### Reaching a target minimum direct gap in GaInO3 (R32) by adjusting the biaxial strain in the (11-20) plane

This section asks what biaxial strain in the (11-20) plane brings the minimum direct gap of GaInO3 (R32) to 1.62 eV. A tolerance of 0.01 eV applies, and the calculations use optB88-vdW in CP2K. All calculations start from structures that had been relaxed with PBE. The accessible settings are limited to -1.5, -1, -0.5 and 0 %.

A first run at 0 % gives 1.53 eV.

The first run used an extreme setting, and its value was too low. Only settings on one side therefore remain. The next run uses -1 %. It gives 1.59 eV.

Drawing a straight line through the two latest points places the target near -1.50 %. The run is made at -1.5 %, the nearest available setting, and gives 1.62 eV.

This lies within the tolerance of the target, and the search ends.